For ZrVSiGe (Pmm2), the lattice parameter b is to be brought to 7.231 Å, within 0.008 Å, by choice of pressure. Each run is a calculation with PET-MAD-S 1.6 in UPET 0.3.1. Only the following settings are available for calculation: 0, 2.5, 5, 7.5 and 10 GPa.

The first run, at 0 GPa, gives 7.319 Å.

The value so far is too high. Since pressure usually shortens the lattice parameters, the next run uses 5 GPa. It gives 7.229 Å.

The deviation from the target 7.231 Å is within the tolerance. The search ends here.

Interpolation between the runs gives about 4.89 GPa for exactly 7.231 Å.